### Finding the right shear strain between [100] and [001] for a chosen band gap in BaSrZr2O6 (P4/mmm)

The question here is which shear strain between [100] and [001] brings the band gap of BaSrZr2O6 (P4/mmm) to 3.06 eV, within 0.01 eV. We answer it with optB88-vdW calculations in CP2K. The crystal structures were relaxed beforehand with r2SCAN, a different method from the one used for these values. Results can be obtained for 0, +1.8, +3.6 and +5.4 % and nothing in between.

To begin with, a run at 0 % gives 3.23 eV. The opening run sat at one end of the range of settings, and its value was too high. With only one direction left to explore, we move to +1.8 %, which produces 3.15 eV. A straight line through the last two runs reaches the target at about +3.8 %. The nearest available setting is +3.6 %, which gives 3.07 eV. That is close enough, and the search ends.

The table below lists every run described above, in the order in which they were made.

```
strain (%)	band gap (eV)
0	3.23
1.8	3.15
3.6	3.07
```